Search for the share of Hf replaced by Nb that brings the density of states near the Fermi level of Hf2Au (I4/mmm) to 0.571 states/eV per atom, within 0.020 states/eV per atom. The values are calculated with PBEsol in CP2K 2026.2. Before these calculations, the structures were relaxed with PBE. The set of possible settings is fixed. It consists of 0, 5.56, 10 and 25 %.

First run: 25 %, giving 0.805 states/eV per atom. A value that is too high at an end setting leaves one direction open. The search takes that direction. 10 % gives 0.575 states/eV per atom. The target was 0.571 states/eV per atom. This result is within the tolerance, so the search ends.